We look for the pressure that brings the minimum direct gap of GeBi3SbTe7 (P3m1) to 0.39 eV (tolerance 0.02 eV), calculating with GLLB-SC in GPAW 26.7.0. Relaxation of the structures was done separately, with rev-vdW-DF2. Keep in mind that runs are restricted to 0, 1, 2 and 4 GPa.

The search begins at 0 GPa, with a result of 0.71 eV.

Too high on the first run, at the edge of the range. Only one direction is left to search. With 1 GPa, the result is 0.61 eV.

Drawing a straight line through the last two results gives roughly 3.2 GPa. The nearest setting we can use is 4 GPa, and it gives 0.40 eV.

Good enough. The search is finished.